Setting the share of Ag replaced by Na to hit a target mean nearest-neighbour distance for AgF (rock salt)

I looked for the share of Ag replaced by Na at which AgF (rock salt) has a mean nearest-neighbour distance of 2.40 Å, within 0.01 Å. The runs used PET-MAD-S 1.6 in UPET. Keep in mind that the settings are limited to 0, 25, 50, 75 and 100 %.

I started at 75 %. That gave 2.37 Å.

That is too low. One run doesn't tell which way to go, so I ran a second one at 25 %. It gave 2.44 Å.

From the last two runs, a linear estimate gives roughly 54 %. So I ran 50 %, the nearest setting. That gave 2.40 Å.

This lies within the tolerance of the target. The search took three runs.